# Band gap of Ca2HN (P-3m1) as a function of strain along [0001] under uniaxial stress

We search for the strain along [0001] under uniaxial stress that brings the band gap of Ca2HN (P-3m1) to 1.603 eV. The tolerance is 0.010 eV. All runs use PBEsol in VASP. We can run at -3, -2, -1 and 0 %. No other settings are possible.

First run: at −1 %, the value is 1.576 eV.
This is too low. One run does not show which way to go. A second run at 0 % gives 1.625 eV.
Between −1 % and 0 % the result passes the target of 1.603 eV. Still, neither setting comes within the tolerance. We report 0 %, with 1.625 eV, as the closest. The target would be reached at about −0.4 % on a straight line between them.